Finding a crystal with a wanted minimum direct gap among crystals that contain fluorine

Which of 9 crystals that contain fluorine has a minimum direct gap of 3.5 eV, within 0.2 eV? To find out, I calculated the minimum direct gap of the candidates one at a time with PBE in GPAW. For the structures themselves, I relied on an earlier relaxation with r2SCAN. The mean atomic mass is already known for every candidate and is listed below:

| candidate | mean atomic mass (u) |
|---|---|
| BeF2 (P6_222) | 15.7 |
| BaZnAsF (P4/nmm) | 74.2 |
| SnPbCl2F2 (P4mm) | 72.5 |
| Na3LuF6 (P2_1/c) | 35.8 |
| K2SiF6 (Fm-3m) | 24.5 |
| CsHgF3 (cubic perovskite) | 78.1 |
| BeF2 (fluorite) | 15.7 |
| BeF2 (P3_121) | 15.7 |
| Cs2NaYF6 (Fm-3m) | 49.2 |

Earlier results for crystals that contain fluorine show that those with a higher mean atomic mass mostly have a smaller minimum direct gap. I used this to guide the choice of candidates.

I began with K2SiF6, whose minimum direct gap came out as 7.7 eV. Since this exceeds the target, I turned to a crystal with a higher mean atomic mass, namely SnPbCl2F2 (72.5 u), and obtained 3.1 eV. The result being too low, the next candidate was Cs2NaYF6, which has a lower mean atomic mass (49.2 u). It gave 7.2 eV. I regret that the search ended without finding a crystal that meets the requirement. By the rule that guided it and by the results obtained, the mean atomic mass of the wanted crystal should fall between 49.2 u and 72.5 u. No untried candidate lies in that interval. Of all the crystals computed, SnPbCl2F2 came closest, with 3.1 eV.